We calculate the density of states at the Fermi level of 12 crystals of three elements with r2SCAN+SOC in the unnamed plane-wave code, one candidate at a time, until one comes within 0.02 states/eV per atom of 0.39 states/eV per atom. Structure relaxation was done in an earlier step, using PBEsol.

We already have the mean atomic mass of all candidates. Here it is:

\begin{tabular}{lr}
\hline
candidate & mean atomic mass (u) \\
\hline
TiNbGe2 (Amm2) & 71.51 \\
HfTiGe2 (P2\_1/m) & 92.90 \\
TaNbN2 (P-6m2) & 75.47 \\
Zn2PI (P-6m2) & 72.16 \\
ScTaRu2 (Heusler) & 107.01 \\
ZrTiGe (Cmcm) & 70.57 \\
Pt2SiGe (Pmn2\_1) & 122.72 \\
Zn2AsI (P-6m2) & 83.15 \\
Al2BiP (R-3m) & 73.48 \\
CdCu3O4 (Pm) & 45.88 \\
Ga2BiSb (R3m) & 117.55 \\
Zn2SbI (P-6m2) & 94.86 \\
\hline
\end{tabular}

The search draws on a trend seen in earlier results for crystals of three elements: a higher mean atomic mass mostly comes with a lower density of states at the Fermi level.

1. First up is ZrTiGe. The calculation gives a density of states at the Fermi level of 1.15 states/eV per atom.
2. We need to come down, so we try Pt2SiGe, whose mean atomic mass of 122.72 u is higher. The calculation gives 0.22 states/eV per atom.
3. The last two results, joined by a straight line, point to a mean atomic mass near 113.19 u. Running Ga2BiSb, whose mean atomic mass of 117.55 u is the nearest among those left, gives 0.03 states/eV per atom.
4. For Ga2BiSb, the value went the wrong way despite the rule of thumb. The mean atomic mass does not tell the whole story. Since we fell short, the next choice is Zn2SbI, with a lower mean atomic mass of 94.86 u. Its result is 0.28 states/eV per atom.
5. From the last two results, a linear estimate gives a mean atomic mass of about 84.88 u. Zn2AsI, at 83.15 u, is the closest remaining candidate, and the calculation gives 0.17 states/eV per atom.
6. This did not go as the rule of thumb suggested: Zn2AsI took us further from the target, so there is more to it than the mean atomic mass. We need to go up, so we try TiNbGe2, whose mean atomic mass of 71.51 u is lower. The calculation gives 0.39 states/eV per atom.

The result lies within the tolerance, which makes this crystal the answer.